**Selecting from crystals that contain cadmium by band gap**

We have 11 crystals that contain cadmium and want one with a band gap of 1.761 eV, give or take 0.100 eV. The band gap is obtained from r2SCAN+rVV10 calculations in the unnamed plane-wave code, for one candidate after another.

From earlier calculations, the candidates have these values of formation energy:

```
candidate,formation energy (eV/atom)
ZnCd2Hg3Te3S3 (Cm),-0.391
ZnCd2S3 (Imm2),-0.892
Mg2ZnCdO4 (P4/mmm),-2.113
Cd4Bi2O (I4/mmm),-0.210
La2MnCdO6 (R-3),-2.849
CdPbSe2 (P4mm),-0.422
CdPbI4 (R-3m),-0.982
MgCdTe2 (Cm),-0.766
Be3CdO4 (I-42m),-2.355
Zn4CdSe2S3 (R3m),-0.893
CdS (wurtzite),-0.841
```

For crystals that contain cadmium, previous results suggest that the band gap is mostly smaller where the formation energy is higher. The choice is guided by this.

For the first candidate, Be3CdO4, the calculation gives 3.638 eV. To bring the value down, we pick CdPbI4, whose formation energy of -0.982 eV/atom is higher. This yields 2.291 eV. Fitting a straight line to the last two results gives a formation energy of about -0.442 eV/atom for the target. The best match left is CdPbSe2, with -0.422 eV/atom, and it gives 0.000 eV. From a straight line through the last two results, the target should lie at a formation energy of about -0.852 eV/atom. Among the remaining crystals, CdS is closest with -0.841 eV/atom. Its result is 1.607 eV. A straight line through the last two results puts the target at a formation energy of about -0.881 eV/atom. Of the candidates left, ZnCd2S3 comes nearest (-0.892 eV/atom), and it gives 1.749 eV. This result is within the tolerance of the target value, so the search stops, having needed five runs.